Here the goal is an effective hole mass of 1.566 mₑ, to within 0.100 mₑ, among 14 crystals that contain magnesium. I did the calculations one by one with PBE in the unnamed plane-wave code.

Here is the band gap for each candidate, taken from earlier calculations:

```
candidate             band gap (eV)
Mg6TeSe5 (P3m1)               1.581
MgZn3Cd2Se3S3 (P31m)          0.970
Mg2SnSe3 (P-3m1)              0.674
Mg3Zn2HgSe2S4 (Cm)            1.269
Li6MgO4 (P6_3mc)              4.322
Mg3Cd3Se2S4 (P3m1)            1.673
Mg2ZrHfS6 (R3)                1.669
Mg2ZnCdS4 (Cm)                2.240
MgSnBi2O6 (Cm)                2.646
MgHfAl2O6 (P4/mmm)            2.125
Mg2Zn3CdSe3S3 (P31m)          1.331
MgTi2GeO6 (R3)                1.747
MgSiO3 (C2/m)                 4.473
Mg3Zn3Al3GaO12 (Cm)           2.418
```

Earlier results for crystals that contain magnesium suggest that the effective hole mass is mostly larger when the band gap is larger. That guided my choice. The first run, on MgHfAl2O6, gives 0.956 mₑ. To bring the value up, MgSnBi2O6 is chosen for its larger band gap (2.646 eV). Result: 1.596 mₑ. So this is the crystal I was looking for.